# The biaxial strain in the (10-10) plane at which AlSb (wurtzite) reaches a chosen maximum zone-centre phonon frequency without LO shift

At which biaxial strain in the (10-10) plane does the maximum zone-centre phonon frequency without LO shift of AlSb (wurtzite) reach 333 cm⁻¹, within 1 cm⁻¹? To answer this I ran calculations with LDA in CP2K. Only the settings -2.25, -1.5, -0.75 and 0 % can be run, and no values in between.

At -1.5 %, the first calculation gave 337 cm⁻¹. This value is too high. As one run does not show which way to go, I tried -0.75 % next, which gave 332 cm⁻¹. With this result the target is met within the tolerance, after two runs. Between the runs, exactly 333 cm⁻¹ would lie at about -0.900 %, by interpolation.